Calculations with PBE+D3(BJ) in the unnamed plane-wave code, one candidate at a time, look for a substitution energy of 1.2 eV within 0.1 eV among 11 cadmium-doped crystals.

The distance to the site's neighbours of the candidates, from earlier calculations:

```
candidate,crystal structure,defect,mean distance to neighbours (Å)
GaIn3Te2Se2,P3m1,"Cd-doped, cell of 32 atoms",2.7935
Ga3InS4,P3m1,"Cd-doped, cell of 32 atoms",2.5209
GaInS2,R3m,"Cd-doped, cell of 28 atoms",2.5415
Al8Se5S3,Pm,"Cd-doped, cell of 32 atoms",2.6115
GaIn2Se3,P1,"Cd-doped, cell of 36 atoms",2.6707
InSe,R3m,"Cd-doped, cell of 28 atoms",2.6907
Ga3InSe3S,P3m1,"Cd-doped, cell of 32 atoms",2.6112
GaInSe2,Pm,"Cd-doped, cell of 32 atoms",2.6626
Al4Se3S,P3m1,"Cd-doped, cell of 32 atoms",2.6124
Al3Ga5Se8,P3m1,"Cd-doped, cell of 64 atoms",2.6055
Ga2In2Se3S,P3m1,"Cd-doped, cell of 32 atoms",2.6548
```

For cadmium-doped crystals, earlier results link a larger distance to the site's neighbours mostly to a lower substitution energy. The choice of candidates follows this. Candidate 1 is Cd-doped GaIn2Se3, with a substitution energy of 0.8 eV. Since the result falls short, the next pick has a smaller distance to the site's neighbours: Cd-doped GaInS2 at 2.5415 Å, yielding 1.0 eV. Below the target, so a smaller distance to the site's neighbours is tried next. Cd-doped Ga3InS4, at 2.5209 Å, gives 1.1 eV. Match found after three runs: this crystal meets 1.2 eV within tolerance.